Which of 11 crystals with the zinc-blende structure has a maximum zone-centre phonon frequency without LO shift of 234.77 cm⁻¹, within 20.00 cm⁻¹? Runs with PBE in Quantum ESPRESSO 7.5 test one candidate at a time.

Table: bulk modulus for each candidate, from earlier calculations.

<table>
<tr><th>candidate</th><th>bulk modulus (GPa)</th></tr>
<tr><td>TlCl</td><td>12.8</td></tr>
<tr><td>CdS</td><td>53.5</td></tr>
<tr><td>BeS</td><td>93.2</td></tr>
<tr><td>CuI</td><td>38.0</td></tr>
<tr><td>CdSe</td><td>44.9</td></tr>
<tr><td>SiGe</td><td>73.7</td></tr>
<tr><td>BN</td><td>371.8</td></tr>
<tr><td>MgTe</td><td>33.9</td></tr>
<tr><td>GePb</td><td>35.5</td></tr>
<tr><td>RbF</td><td>17.4</td></tr>
<tr><td>MgO</td><td>114.1</td></tr>
</table>

Earlier data on crystals with the zinc-blende structure: bulk modulus and maximum zone-centre phonon frequency without LO shift mostly rise together. So a higher bulk modulus points to a higher maximum zone-centre phonon frequency without LO shift. This guides the selection. BeS is calculated first. The maximum zone-centre phonon frequency without LO shift is 560.93 cm⁻¹. The result is too high. Next is a crystal with a lower bulk modulus: TlCl, with 12.8 GPa. It gives 97.39 cm⁻¹. A straight line through the last two results puts the target at a bulk modulus of about 36.6 GPa. Of the candidates left, GePb comes nearest with 35.5 GPa, and it gives 167.91 cm⁻¹. A straight line through the last two results puts the target at a bulk modulus of about 57.0 GPa. Closest among those left is CdS (53.5 GPa), which gives 217.22 cm⁻¹. It meets the target of 234.77 cm⁻¹ within the tolerance. The search stops after four runs.